### Screening crystals of space group R-3c for a chosen maximum atomic spin moment

The question was which of 10 crystals of space group R-3c came to a maximum atomic spin moment of 6.8 μB, within 0.3 μB. Candidates were calculated one after the other with PBE in the unnamed plane-wave code. The table below records the volume per atom of the candidates, taken from earlier calculations.

```
candidate  volume per atom (Å³)
LaMnO3                   12.184
CoF3                     12.351
Ni2O3                     9.143
ScMnO3                   10.707
Gd2O3                    15.553
GdMnO3                   11.567
YMnO3                    11.374
VBO3                      9.101
LaNiO3                   11.481
LaCoO3                   11.414
```

The next candidate was chosen using earlier results for crystals of space group R-3c, in which a larger volume per atom mostly came with a larger maximum atomic spin moment. The first crystal calculated was ScMnO3, with a result of 3.3 μB. Result too low. Moved to a larger volume per atom with CoF3 (12.351 Å³): 2.2 μB. The run on CoF3 did not follow the rule of thumb and took the result away from the target. Other factors besides the volume per atom were at work. The search went on. Result too low. Moved to a larger volume per atom with Gd2O3 (15.553 Å³): 6.8 μB. Its result lay within the tolerance, so this was the crystal looked for. The search ended after three runs.